The question for Pb2SeS (Pmm2) is at which biaxial strain in the (001) plane its density reaches 8.17 g/cm³, within 0.03 g/cm³. We answer it with PBEsol calculations in GPAW. We can run the calculation at -4.5, -3, -1.5 and 0 %, but not at settings between these values.

Our first calculation was done at 0 %. It gives 8.08 g/cm³. Our current value was too low. Physics helps here: stretching a crystal usually lowers its density. That fixes the side of the next setting, -3 %, and the run there gave 8.39 g/cm³.

From a linear estimate through the last two points, the target lies near -0.9 %. We ran the closest available setting, -1.5 %, and obtained 8.24 g/cm³. We stopped here with no setting inside the tolerance. The results for -1.5 % and 0 %, two neighbouring settings, lie on either side of 8.17 g/cm³. The closest is -1.5 % with 8.24 g/cm³, and a straight line between the two points reaches the target near -0.8 %.